We want to find the pressure that brings the mean nearest-neighbour distance of Ge2Pb5C3 (R3m) to 2.465 Å, with a tolerance of 0.001 Å, using PBE calculations in VASP. Only the settings 0, 1, 2 and 3 GPa are open to calculation, so the search proceeds over this list alone.

We begin at 0 GPa and obtain 2.488 Å. So far the value is too high. Since pressure usually brings the atoms closer together, the next setting should lie on the side that corrects this, and we therefore try 1 GPa, which gives 2.479 Å. If the last two results are joined by a straight line, the target falls at about 2.6 GPa. We calculate at 3 GPa, the available setting nearest to it, and get 2.466 Å. The result lies within the tolerance, and the search for 2.465 Å is complete after three runs.

All of the runs described above appear in the following table, kept in their original order.

```
pressure (GPa),mean nearest-neighbour distance (Å)
0,2.488
1,2.479
3,2.466
```